**Selecting from crystals of space group P31m by minimum optical phonon frequency**

The aim is to find, among 10 crystals of space group P31m, a crystal whose minimum optical phonon frequency is 203 cm⁻¹ to within 5 cm⁻¹. Candidates are calculated one after another using PBE in the unnamed code. The bulk modulus of each candidate is known from earlier calculations and is listed below.

| candidate | bulk modulus (GPa) |
|---|---|
| Mg6Te2SeS3 | 43.84 |
| In6SbAs2P3 | 50.37 |
| Al5InN6 | 179.96 |
| Al5GaN6 | 189.78 |
| Zn3Cd3TeSe3S2 | 49.71 |
| ScAl2In3N6 | 145.37 |
| Mg3Zn3TeSe3S2 | 50.59 |
| Cd6Te2SeS3 | 43.73 |
| Al6Sb3As2P | 57.78 |
| Zn6Te2SeS3 | 55.14 |

The selection is guided by a trend seen in earlier results for crystals of space group P31m: those with a higher bulk modulus tend to have a higher minimum optical phonon frequency. The search starts with Zn3Cd3TeSe3S2, and the result is 43 cm⁻¹. The last value being too low, Al5GaN6 follows, with a higher bulk modulus of 189.78 GPa. It returns 202 cm⁻¹. This crystal therefore meets the requirement, and the search concludes after two runs.